Calculations with Stillinger-Weber, performed in LAMMPS 22 Jul 2025, are used to locate the biaxial strain in the (0001) plane at which Zn5TeSeS3 (R3m) has a density of 4.663 g/cm³, within 0.008 g/cm³. Within this study, a crystal can be computed at -3.6, -2.4, -1.2 and 0 % only.

An initial run is made at −3.6 %, and it gives 4.823 g/cm³.

It is well established that stretching a crystal usually lowers its density. As the current result was too high, the setting −2.4 % was the sensible next choice, and it returned 4.773 g/cm³.

The two latest results, joined by a straight line, suggest about +0.2 %. At 0 %, the closest available value, the calculation gives 4.661 g/cm³.

The result falls within the tolerance, which concludes the search.